The question was which biaxial strain in the (10-10) plane brings the mean nearest-neighbour distance of SiO2 (P6_222) to 1.633 Å, give or take 0.001 Å. I answered it with Tersoff runs in LAMMPS. We can only run it at -1.2, 0, +1.2 and +2.4 %.

First I tried +2.4 %. The result was 1.646 Å.

So far the value is too high. Since stretching a crystal usually moves its atoms apart, the next setting should be 0 %. It gives 1.638 Å.

From the last two runs, a linear estimate gives roughly -1.5 %. So I ran -1.2 %, the nearest setting. That gave 1.633 Å.

This lies within the tolerance of the target. The search took three runs.